### Effect of share of Fe replaced by Co on the density of states near the Fermi level of FeMoB (P-62m)

At which share of Fe replaced by Co does the density of states near the Fermi level of FeMoB (P-62m) reach 0.705 states/eV per atom, within 0.010 states/eV per atom? Calculations with PBEsol in VASP 6.6.1 answer this. The data set covers 0, 33.3, 66.7 and 100 % and no other settings.

Run 1 is at 66.7 %. The result is 0.753 states/eV per atom. Too high. A single run gives no direction, so we try 33.3 %. The result is 0.710 states/eV per atom. This matches the target of 0.705 states/eV per atom within the tolerance. The search stops after two runs.